### Which of the crystals that contain silicon has the desired maximum zone-centre phonon frequency without LO shift?

Among 9 crystals that contain silicon, I looked for one with a maximum zone-centre phonon frequency without LO shift of 1015.5 cm⁻¹ (within 20.0 cm⁻¹), calculating candidates one by one with PET-OMAD-S in UPET.

Each candidate's mean atomic mass, which was available beforehand, is given below.

| candidate | mean atomic mass (u) |
|---|---|
| HfV4Si3 (I4/mcm) | 58 |
| ZrTaNbSi6 (P2) | 59 |
| ZrHfSi4N8 (Pm) | 35 |
| Ta2W3Si5Ge5 (Cm) | 94 |
| VSi2 (I4/mmm) | 36 |
| Si5Ge5PbC (Cm) | 60 |
| NbPtSi2 (Pmmm) | 86 |
| TaVSi2Ge2 (Cm) | 72 |
| TiTa2NbSi4 (Pmm2) | 77 |

The choice of the next candidate is guided by earlier results for crystals that contain silicon, in which a higher mean atomic mass mostly coincided with a lower maximum zone-centre phonon frequency without LO shift.

For the first candidate, TiTa2NbSi4, the maximum zone-centre phonon frequency without LO shift comes out as 418.5 cm⁻¹. Since the result is below the target, I chose a crystal with a lower mean atomic mass, namely ZrHfSi4N8 (35 u), which gave 1003.7 cm⁻¹. With this result, the crystal sought has been found, after two runs.